Sought is the one among 15 point defects in crystals that contain niobium whose defect formation energy equals 3.94 eV within 0.20 eV. Each candidate is calculated in turn with PBEsol using the unnamed plane-wave code.

Earlier calculations give the following values of maximum shift of a host atom for the candidates.

```
candidate,crystal structure,defect,max. shift of a host atom (Å)
ZrTiNbN3,Imm2,"Ti-on-Zr antisite, cell of 30 atoms",0.1
NbV3O8,Cmmm,"O vacancy (site 3 of 3), cell of 23 atoms",0.4
TaNbN2,P-6m2,"Nb-on-Ta antisite, cell of 48 atoms",0.0
TaNb4Mo5,P4/mmm,"Ta-on-Mo antisite (site 3 of 3), cell of 40 atoms",0.0
HfTaNb4N6,Amm2,"Nb vacancy (site 1 of 4), cell of 23 atoms",0.1
NbMoN2,P-6m2,"Mo vacancy, cell of 35 atoms",0.1
NbWSi3Ge,Pm,"Ge-on-Si antisite (next to 4 Ge, 3 Nb, 1 Si and 2 W), cell of 24 atoms",0.0
Nb5W2,I4/mmm,"W vacancy, cell of 34 atoms",0.1
TiNbSi4,Amm2,"Si vacancy (site 2 of 4), cell of 29 atoms",0.3
Nb6BiSb,Pm-3,"Nb-on-Bi antisite, cell of 32 atoms",0.0
TaNbAl6,Cmmm,"Ta-on-Al antisite (site 2 of 3), cell of 32 atoms",0.0
Nb4VSe8,P6_3/mmc,"V-on-Nb antisite (site 2 of 2), cell of 26 atoms",0.1
Hf2Ta3NbC6,Pm,"Hf-on-Ta antisite (site 3 of 3), cell of 24 atoms",0.0
Ba2NbFeO6,P4/mmm,"Cu interstitial, cell of 31 atoms",0.5
Nb,I4/mmm,"Nb vacancy, +1.5% biaxial strain in the (001) plane, cell of 31 atoms",0.1
```

Since earlier results for point defects in crystals that contain niobium show a higher defect formation energy mostly where the maximum shift of a host atom is larger, the candidates are chosen with this in mind.

Starting with the Ti-on-Zr antisite in ZrTiNbN3, the calculation gives −0.01 eV. Since the result is too low, the next candidate has a larger maximum shift of a host atom. The Cu interstitial in Ba2NbFeO6, with 0.5 Å, gives 4.04 eV. This is the crystal that was looked for, and the search ends here.